Finding the thickness of a film with (001) faces that gives KI (rock salt) a chosen minimum direct gap

Which thickness of a film with (001) faces brings the minimum direct gap of KI (rock salt) to 3.94 eV, give or take 0.01 eV? Runs with PBEsol in VASP 6.6.1 settle it. The available runs cover 7, 10.5, 14 and 17.5 Å and nothing in between.

A first run at 14 Å returns 3.96 eV. That is too high, and a single run does not show which way to go, so a second run follows at 10.5 Å. It gives 3.98 eV.

The last change was in the wrong direction. A run at 17.5 Å, on the other side, yields 3.94 eV. The value meets the target of 3.94 eV within the tolerance. The search is complete after three runs.